Which of 12 films with (100) faces has a net spin moment per atom of 0.32 μB, within 0.08 μB? We calculated the net spin moment per atom with LDA in SIESTA, one candidate at a time. Structural relaxation had been done with PBE before these calculations.

The candidates and their density of states near the Fermi level, taken from earlier calculations, are given below.

```
candidate         crystal structure                     film  DOS within 0.2 eV of the Fermi level (states/eV per atom)
Fe2Co3Pt(100)                     –   8 Å, Pt at the surface                                                      1.182
Ru3W3S2O10(100)                   –   10 Å, S at the surface                                                      0.446
TiVO4(100)                    I-4m2                    5.7 Å                                                      0.366
Ru3W3Se2O10(100)                  –  10 Å, Se at the surface                                                      0.566
MnP(100)                          –    8 Å, P at the surface                                                      0.885
MnPBr(100)                   Pca2_1                   11.7 Å                                                      0.475
MnFe2Co3(100)                     –   8 Å, Mn at the surface                                                      0.975
Fe2Co5(100)                    C2/m                    3.9 Å                                                      1.594
VO2(100)                   P4_2/mnm                   11.5 Å                                                      0.532
MnCoSi(100)                    Pnma                   11.4 Å                                                      0.793
Ni2Au(100)                     C2/m                   19.6 Å                                                      1.635
Fe2CoNi(100)                   Imm2                    7.4 Å                                                      0.981
```

Earlier results for films with (100) faces show that those with a higher density of states near the Fermi level mostly have a larger net spin moment per atom. We used this to guide the choice. We began with MnP(100), which gives 0.90 μB. To lower the result, we chose VO2(100), whose density of states near the Fermi level is lower (0.532 states/eV per atom). This gives 0.33 μB. Its value matches 0.32 μB within the tolerance, so this crystal is the one we looked for.